### Solving for biaxial strain in the (010) plane: the volume per atom of MnFe5 (P2/m)

At which biaxial strain in the (010) plane does the volume per atom of MnFe5 (P2/m) reach 11.16 Å³, within 0.02 Å³? PET-OMat-S calculations in UPET 0.3.1 answer this. The set of possible settings consists of -1, -0.5, 0, +0.5 and +1 % and nothing in between.

A first run at 0 % returns 11.24 Å³. The current result is too high. We use the fact that stretching a crystal usually gives it more volume and choose −0.5 % as the next setting. This run gives 11.17 Å³. That is close enough to the target 11.16 Å³, and the search ends. It takes two runs in total.